# Matching a required minimum direct gap within crystals of space group Pmm2

The minimum direct gap of 11 crystals of space group Pmm2 is calculated one candidate at a time, with LDA in GPAW 26.7.0, until one reaches 4.15 eV within 0.08 eV. The formation energy of each candidate, known from earlier calculations, is listed below.

```
candidate,formation energy (eV/atom)
Zr2TiGeO8,-3.133
Be2Cd2SeS3,-0.794
ZrSnPb2O6,-2.256
B4SbAsP2,-0.068
Al3InP3N,-0.565
Ba2HfTiO6,-3.587
Zr3HfO8,-3.871
ZnCdTeSe,-0.465
Zr2SnPbO6,-2.789
Ba2ZrTiO6,-3.572
Zr3TiO8,-3.703
```

For crystals of space group Pmm2, earlier results link a higher formation energy to a smaller minimum direct gap in most cases. The choice follows this rule.

First candidate: Ba2ZrTiO6. Its minimum direct gap comes out as 2.63 eV. The value lies below the target, so Zr3HfO8 is chosen for its lower formation energy, −3.871 eV/atom. It yields 4.17 eV. This is within the tolerance, and the search stops at this crystal after two runs.